## Searching crystals that contain aluminium for a target effective hole mass

The task is to find, among 13 crystals that contain aluminium, the one with an effective hole mass of 0.100 mₑ within 0.020 mₑ. Calculations with PW91 in SIESTA treat the candidates one by one. The calculations use crystal structures relaxed beforehand with another method, PBEsol.

Earlier calculations give the minimum direct gap of each candidate, as the following table lists.

| candidate | structure | minimum direct gap (eV) |
|---|---|---|
| AlGa2AsP2 | P3m1 | 1.454 |
| ScAlN2 | R-3m | 2.571 |
| AlGaB2N4 | Amm2 | 3.280 |
| Sc2Al3Ga2N7 | Cm | 2.505 |
| BaZrAl2O6 | P4/mmm | 2.127 |
| Sc2AlGaN4 | R3m | 1.462 |
| Al5GaN6 | P3m1 | 3.619 |
| AlGa5As6 | P3m1 | 0.709 |
| Y2Sc2Al3N7 | Cm | 1.456 |
| Sc2Al3In2N7 | Cm | 2.441 |
| Al3GaIn2P6 | Cm | 1.579 |
| Al5GaP6 | P3m1 | 2.015 |
| AlB2PN2 | P3m1 | 1.419 |

Earlier results for crystals that contain aluminium show that those with a larger minimum direct gap mostly have a larger effective hole mass. This guides the choice of candidates. The first result, for BaZrAl2O6, is 0.805 mₑ. That is too high, so the next candidate has a smaller minimum direct gap: AlB2PN2, with a minimum direct gap of 1.419 eV. It gives 0.382 mₑ. By a linear estimate, the target corresponds to a minimum direct gap of about 0.947 eV. Of the candidates left, AlGa5As6 with 0.709 eV comes closest and returns 0.104 mₑ. This crystal is the one the search looks for, so the search stops here.